We search 14 crystals of space group Pmm2 for a longitudinal speed of sound of 6.13 km/s, allowing a tolerance of 0.10 km/s. Each candidate is treated individually with MACE at the MACE-MPA-0 level.

Previously calculated values of the volume per atom are available for all candidates and are reported in the table that follows.

| candidate | volume per atom (Å³) |
|---|---|
| Si3GeSnC3 | 14.2 |
| Al2GaIn3Sb3As3 | 29.5 |
| Si2Ge3Sn2C | 21.6 |
| Mn2FePd4Pt | 14.9 |
| Ti2AgPd | 16.3 |
| TiTaSi2 | 15.2 |
| Cu3Ag3Sn2 | 17.1 |
| Hf2TiNbSi8 | 15.4 |
| Nb3Co3Ru5Mo | 14.3 |
| BaSrZr2O6 | 15.1 |
| ZrTiCr2N4 | 9.7 |
| FeNi6Pt | 11.7 |
| ZnCd3Te2SeS | 30.5 |
| Ni12Sn3Sb | 12.9 |

Earlier results for crystals of space group Pmm2 show that those with a larger volume per atom mostly have a lower longitudinal speed of sound. This tendency guides the choice of candidates.

The search starts with Ni12Sn3Sb, which gives 4.99 km/s. The result being too low, the search proceeds to ZrTiCr2N4, whose volume per atom of 9.7 Å³ is smaller. It returns 7.17 km/s. A linear estimate from the two most recent results suggests a volume per atom of approximately 11.2 Å³. The nearest remaining candidate is FeNi6Pt, with 11.7 Å³, which yields 5.43 km/s. After three runs, no crystal satisfying the criterion was identified. The closest result is 5.43 km/s for FeNi6Pt. According to the guiding rule and the data collected, the sought crystal should exhibit a volume per atom between 9.7 Å³ and 11.7 Å³, and none of the candidates not yet examined lies there.